### Formation energy across crystals of space group P4_32_12: searching for a target value

To find which of 8 crystals of space group P4_32_12 has a formation energy of -1.15 eV/atom within 0.06 eV/atom, I calculated the formation energy for one candidate at a time with PBEsol in VASP. Earlier calculations give the following mean nearest-neighbour distances for the candidates:

| candidate | mean nearest-neighbour distance (Å) |
|---|---|
| Ba3Sn2 | 3.28 |
| CdP2 | 2.29 |
| Cu2S | 2.26 |
| GeO2 | 1.75 |
| SiO2 | 1.62 |
| ZnP2 | 2.23 |
| TeO2 | 1.92 |
| HgP2 | 2.28 |

A rule of thumb from earlier work on crystals of space group P4_32_12: where the mean nearest-neighbour distance is larger, the formation energy is mostly higher. This guides the choice here. The calculation for ZnP2, the first candidate, gives -0.24 eV/atom. We are above the target, so I chose GeO2, which has a smaller mean nearest-neighbour distance (1.75 Å). The calculation gives -1.70 eV/atom. Drawing a straight line through the last two points, the target sits near a mean nearest-neighbour distance of 1.93 Å. The closest remaining crystal is TeO2, at 1.92 Å, which gives -1.12 eV/atom. So this crystal is the one, found after three runs.